Search over pressure for the minimum direct gap of AlB2N3 (Cm)

Which pressure brings the minimum direct gap of AlB2N3 (Cm) to 4.934 eV, within 0.010 eV? G0W0@PBE calculations in ABINIT are made at several settings to find out. All calculations use crystal structures relaxed previously with rev-vdW-DF2. The available settings are limited to 0, 3, 6 and 12 GPa.

The run at 0 GPa comes first and gives 4.988 eV. With the extreme setting, the first result was too high. The search therefore continued on the one remaining side with 3 GPa, which gave 4.933 eV.

This is within the tolerance. The search ends after two runs. Interpolation between the results gives about 2.95 GPa for exactly 4.934 eV.